I want to find the pressure at which C (R-3m) has a volume per atom of 8.693 Å³, within 0.040 Å³. For this, I run LDA calculations in VASP. The set of settings I can compute is fixed to 0, 1, 2, 3 and 4 GPa, and no other setting can be checked.

I start at 0 GPa. The result is 8.963 Å³. So far the value is too high. It is known that pressure lowers the volume per atom. I therefore choose 1 GPa as the next setting and obtain 8.681 Å³. The result lies within the tolerance. I end the search after two runs.